Finding the strain along [100] under uniaxial stress at which MnZnCd2Te4 (Cm) attains a chosen volume per atom

Using PBEsol in VASP, I searched for the strain along [100] under uniaxial stress at which the calculated volume per atom of MnZnCd2Te4 (Cm) equals 31.90 Å³ to within 0.02 Å³. Calculations can be carried out only at the following settings: 0, +1, +2 and +3 %.

The first run, at 0 %, gave 31.54 Å³.
Given that stretching a crystal usually gives it more volume, and that the value so far was too low, the appropriate next setting was +1 %. At this setting I found 31.66 Å³.
A straight line through the last two runs reaches the target at about +3.0 %. The nearest available setting is +3 %, which gave 31.91 Å³.
With this value inside the tolerance, I stopped the search after three runs in total.